Finding the biaxial strain in its plane that gives MoSeS (single layer) the wanted mean nearest-neighbour distance

To find out at which biaxial strain in its plane the mean nearest-neighbour distance of MoSeS (single layer) equals 2.520 Å within 0.001 Å, a series of GFN1-xTB runs was made in tblite 0.8.0. The available runs cover -1, 0, +1 and +2 %, and nothing in between or beyond.

The first run, at 0 %, gives 2.502 Å.

The value so far is too low. Since stretching a crystal usually moves its atoms apart, the next setting to try is +2 %, which gives 2.520 Å. That result is within the tolerance, which ends the search.